Finding the strain along [0001] under uniaxial stress that gives ScAlO3 (R32) the wanted density

For ScAlO3 (R32), which strain along [0001] under uniaxial stress gives a density of 3.844 g/cm³ within 0.005 g/cm³? Calculations with PET-OMat-S in UPET answer this. We can run at -2.4, -1.2, 0, +1.2 and +2.4 % and at no other setting.

Start at 0 %. Result: 3.855 g/cm³.

The last result was too high. The next step follows because stretching a crystal usually lowers its density. It is +2.4 %, which gives 3.804 g/cm³.

The target lies between the results at 0 % and +2.4 %. Next is +1.2 %, between them. It gives 3.829 g/cm³.

The search ends without a match. 0 % and +1.2 % are neighbours, and their results bracket 3.844 g/cm³. Both miss the tolerance. The closest is 0 % at 3.855 g/cm³. Linear interpolation puts the target near +0.5 %.